Using Quantum ESPRESSO with PBE, the formation energy is calculated for candidates from 10 crystals of space group Immm, one at a time, until one reaches -1.893 eV/atom within 0.090 eV/atom.

Earlier calculations give the following values of mean nearest-neighbour distance for the candidates.

\begin{tabular}{lr}
\hline
candidate & mean nearest-neighbour distance (Å) \\
\hline
YSc4N5 & 2.26 \\
ZrTi2RuO8 & 1.99 \\
Hf3Ti4N7 & 2.16 \\
Hf2TiN3 & 2.22 \\
TaNbAl2O8 & 1.96 \\
Cs2ZrAsP & 2.98 \\
TiNb2C3 & 2.20 \\
HfTi2CN2 & 2.18 \\
IrRu2 & 2.70 \\
Y3Sb2As & 2.99 \\
\hline
\end{tabular}

Previous results show a tendency, within crystals of space group Immm, for a larger mean nearest-neighbour distance to go with a higher formation energy. This informs the order in which candidates are examined. Starting with Cs2ZrAsP gives a formation energy of -0.276 eV/atom. With the value above the target, a candidate with a smaller mean nearest-neighbour distance is needed, and YSc4N5 (2.26 Å) gives -1.846 eV/atom. At -1.846 eV/atom, YSc4N5 satisfies the target of -1.893 eV/atom, so the search is complete after two runs.